The target is a mean nearest-neighbour distance of 2.0873 Å for La2ScFeO6 (P4/mmm), with a tolerance of 0.0030 Å. The setting varied is pressure. Each run is a PBE calculation in the unnamed plane-wave code. Calculations can be run at 0, 5, 10 and 20 GPa and at no other settings.

The first run, at 0 GPa, gives 2.1041 Å.

The last result was too high. The choice of the next setting follows from the fact that pressure usually brings the atoms closer together. That setting is 10 GPa. It yields 2.0689 Å.

A linear estimate from the last two runs puts the target near 4.8 GPa. The run is made at 5 GPa, the closest available setting. The result is 2.0853 Å.

The search ends here, after three runs. The result is within the tolerance.